Finding the biaxial strain in the (0001) plane at which SiO2 (P6_422) reaches a given minimum direct gap

We want to find the biaxial strain in the (0001) plane that brings the minimum direct gap of SiO2 (P6_422) to 6.050 eV, with a tolerance of 0.001 eV, using PBE calculations in GPAW. The crystal structures used here had been relaxed beforehand with another method, PBEsol. We are restricted to the settings -1.6, -0.8, 0, +0.8 and +1.6 %, and no other runs can be performed.

At 0 %, the starting point, the result is 6.028 eV. The result falls short of the target. To learn which way to go, we add a run at +1.6 %, which yields 6.050 eV. Since this is close enough to the target of 6.050 eV, no further runs are needed.